Which of the crystals that contain rhenium has the wanted volume per atom

Among 10 crystals that contain rhenium, I looked for one with a volume per atom of 20.6 Å³, within 0.1 Å³. I calculated the volume per atom with r2SCAN+D3(BJ) in VASP 6.6.1, one candidate at a time. The mean atomic mass of each candidate was already known. I list it below.

| candidate | mean atomic mass (u) |
|---|---|
| ReWMo2S8 (Pmm2) | 68.20 |
| Ta2ReMoS8 (Cm) | 75.05 |
| ReMo2Se3S3 (Cm) | 79.02 |
| ReMo3Te4S4 (Pm) | 92.73 |
| ReWS4 (P-3m1) | 83.05 |
| ReMoSeS3 (Pm) | 76.22 |
| Re2Mo2Te5S3 (Pm) | 108.21 |
| TaV2ReS8 (P2/m) | 60.46 |
| Ta3ReS8 (P-6m2) | 82.13 |
| ReSeS (R3m) | 99.08 |

Earlier results show that, among crystals that contain rhenium, a higher mean atomic mass mostly goes with a larger volume per atom. This guided which candidate I tried next. For the first candidate, Re2Mo2Te5S3, I obtained 22.9 Å³. Too high. I picked ReWS4 next, with a lower mean atomic mass of 83.05 u, and obtained 17.8 Å³. From a linear estimate through the last two results, the target lies near a mean atomic mass of 96.86 u. The closest remaining candidate is ReSeS, at 99.08 u. It gave 18.7 Å³. The search ended with no crystal found. From the rule I followed and the values collected so far, I expected the mean atomic mass of the wanted crystal to fall between 99.08 u and 108.21 u. No candidate left untried has a mean atomic mass in that interval. Of the crystals I did compute, ReSeS came closest, with 18.7 Å³.